## Finding the thickness of a film with (110) faces that gives TaNiSi (half-Heusler) a chosen surface energy

At which thickness of a film with (110) faces does TaNiSi (half-Heusler) reach a surface energy of 1.84 J/m², within 0.01 J/m²? We determine this by PET-OMat-S calculations with UPET 0.3.1. Keep in mind that calculations are possible at 4, 6, 7.9 and 9.9 Å and at no other settings.

The first run, at 7.9 Å, gives 1.75 J/m². Too low. To learn the direction, we make a second run at 9.9 Å, which yields 1.73 J/m². The last step went the wrong way. We turn around and try 6 Å, on the other side. It gives 1.84 J/m². At 6 Å, with 1.84 J/m², the target of 1.84 J/m² is met after three runs.